We look for the biaxial strain in the (001) plane at which Cu3SbSe4 (I-42m) has a density of 5.84 g/cm³. A difference of 0.01 g/cm³ is allowed. The runs use PET-OMAD-S in UPET 0.3.1. We can only run the calculation at 0, +1, +2 and +3 %. No other settings are available.

Our first calculation is at 0 %. It yields 5.90 g/cm³. So far the result is too high. Because stretching a crystal usually lowers its density, the next setting is +1 %. It gives 5.87 g/cm³. A linear estimate puts the target at about +2.0 %. We choose the nearest setting, +2 %. The run gives 5.84 g/cm³. This meets the target. The search is over after three runs.